# Tuning the density of SiSn3O8 (Cmmm) through the pressure

Calculations with LDA in SIESTA are used to find the pressure at which SiSn3O8 (Cmmm) has a density of 6.86 g/cm³, to within 0.03 g/cm³. The choice is limited to 0, 5, 10, 15 and 20 GPa, because runs were possible only at these settings.

The first run, at 0 GPa, gives 6.47 g/cm³. Up to this point the value was too low. It is known that pressure raises the density, so the search moved to 10 GPa and obtained 6.75 g/cm³. A linear estimate based on the last two runs points to about 13.9 GPa. We therefore run at 15 GPa, the closest available setting, and obtain 6.88 g/cm³. With 6.88 g/cm³ at 15 GPa, the target is met after three runs.

The complete set of runs, in the order in which they were made, is shown in the table below.

\begin{tabular}{lr}
\hline
pressure (GPa) & density (g/cm³) \\
\hline
0 & 6.47 \\
10 & 6.75 \\
15 & 6.88 \\
\hline
\end{tabular}